A search over the biaxial strain in the (100) plane for a wanted strain normal to the plane of Cd4TeSeS2 (Amm2)

The aim of this experiment is to find the biaxial strain in the (100) plane at which Cd4TeSeS2 (Amm2) has a strain normal to the plane of 0.80 %, with a tolerance of 0.20 %. The runs use LDA in CP2K. Within this protocol, a run can be made at each of -1.6, -0.8, +0.8 and +1.6 %, and at no setting outside this list.

Starting at +0.8 %, the result is −0.78 %. Because a crystal that is stretched in a plane usually gets thinner across it, a result that is too low tells us which side to search next. The protocol takes −1.6 % and obtains 1.64 %. A straight line through the last two runs reaches the target at about −0.77 %. The nearest available setting is −0.8 %, which gives 0.80 %. The result lies close enough to the target of 0.80 %, and the search stops after three runs.